ZnS (wurtzite): finding the share of Zn replaced by Ga that gives a chosen lattice parameter c

For ZnS (wurtzite), the lattice parameter c depends on the share of Zn replaced by Ga. Runs with PBEsol in VASP 6.6.1 are used to find where it equals 6.4401 Å, within 0.0100 Å. Only the settings 0, 5.56, 12.5 and 25 % can be computed.

Starting at 0 %, we obtain 6.2112 Å. With the first run at the edge of the range and its value too low, one side of the range is closed. The next run is at 12.5 %. Its value is 6.2421 Å. A further step in the same direction is needed. The run at 25 % gives 6.4452 Å. This lies within the tolerance. The search ends here.

The table below lists all runs described above in the order in which they were made.

| share replaced (%) | c (Å) |
|---|---|
| 0 | 6.2112 |
| 12.5 | 6.2421 |
| 25 | 6.4452 |